The question considered is which of 11 crystals that contain gallium reaches a band gap of 0.34 eV, with a tolerance of 0.02 eV. The band gap is computed candidate by candidate, with PBEsol+D3(BJ) in SIESTA 5.4.2. Before the present calculations, each structure was relaxed with PBE+D3(BJ). The mean atomic mass of each candidate is already known and is listed below.

```
candidate             mean atomic mass (u)
GaInSeS (Cm)                         73.89
Ga4Te2SeS (P3m1)                     80.64
GaSe (P-6m2)                         74.35
Ga4Se3S (P3m1)                       68.48
GaIn3Se4 (P3m1)                      91.26
Ga3InTeSe3 (P3m1)                    86.06
GaInS2 (P-3m1)                       62.17
Ga4TeSe3 (P3m1)                      80.43
Ga3In9TeSe6S5 (P31m)                 83.51
Ga3In3Se4S2 (Cm)                     77.80
Ga2Tl2TeSe3 (P3m1)                  114.09
```

For crystals that contain gallium, earlier results indicate that mean atomic mass and band gap mostly move in opposite directions. Candidates with a higher mean atomic mass are therefore expected to have a smaller band gap.

For Ga2Tl2TeSe3, the first crystal calculated, the band gap is 0.00 eV.

Since the result is below target, GaIn3Se4 is chosen for its lower mean atomic mass of 91.26 u. It gives 0.27 eV.

The straight line through the two most recent results reaches the target at a mean atomic mass of about 85.34 u. Ga3InTeSe3, whose mean atomic mass of 86.06 u is nearest, yields 0.33 eV.

This value lies within the tolerance, which identifies the crystal sought. The search stops after three runs.